### Tuning the volume per atom of SrGaSiH (P3m1) by biaxial strain in the (0001) plane

Which biaxial strain in the (0001) plane gives SrGaSiH (P3m1) a volume per atom of 18.705 Å³, within 0.050 Å³? Runs with PBEsol in GPAW are used to find it. Runs are available only at 0, +1.2, +2.4 and +3.6 %.

The first setting is +3.6 %. It gives 19.059 Å³.

The last result was too high. The next setting was chosen on the side indicated by a known effect. That effect is that stretching a crystal usually gives it more volume. With +1.2 %, the value is 18.536 Å³.

A straight line through the last two results meets the target near +2.0 %. The run at +2.4 % gives 18.799 Å³.

No setting meets the target of 18.705 Å³. The two neighbouring settings +1.2 % and +2.4 % give results on either side of it. Both miss the tolerance. The best available setting is +2.4 %, which gives 18.799 Å³. Linear interpolation puts the target near +2.0 %.